At which pressure does the density of Ta2WC3 (C2/m) reach 15.27 g/cm³, within 0.03 g/cm³? Calculations with PBEsol in the unnamed code answer this. The choice of setting is limited to 0, 5, 10 and 15 GPa.

First run: 0 GPa. Result: 15.05 g/cm³.

The result is too low. Recall that pressure raises the density. We therefore try 5 GPa and get 15.26 g/cm³. The result is close enough to 15.27 g/cm³. The search ends after two runs.